### Reaching a set uniaxial stress in EuS (rock salt) by adjusting the strain along [111] under uniaxial stress

Which strain along [111] under uniaxial stress brings the uniaxial stress of EuS (rock salt) to −1.24 GPa, give or take 0.10 GPa? The answer comes from PBE calculations in VASP 6.6.1. Results are available for -1.6, -0.8, +0.8 and +1.6 %, and nowhere in between.

First, at +1.6 %: 1.18 GPa.

It is known that more stretching needs more tensile stress. With the current value too high, the next setting is −0.8 %, and it gives −0.60 GPa.

A linear estimate from the previous two runs gives about −1.66 %. Next comes −1.6 %, the nearest available setting, with −1.18 GPa.

The run at −1.6 % meets the target with −1.18 GPa. In total, three runs were needed.